This search targets a volume per atom of 12.276 Å³ (within 0.020 Å³) for Mo5SiB2 (I4/mcm) by varying the pressure. All runs use PBEsol in GPAW. Only the settings 0, 2.5, 5, 7.5 and 10 GPa could be computed, so the answer has to be chosen from among them.

I start at 5 GPa and obtain 12.182 Å³. At this point my result was too low. It is known that pressure lowers the volume per atom, so the next setting I chose was 0 GPa, and it yielded 12.389 Å³. The last two runs, joined by a straight line, put the target at roughly 2.7 GPa. At 2.5 GPa, the nearest available setting, I find 12.283 Å³. This is close enough to 12.276 Å³ to meet the tolerance, and I stopped there.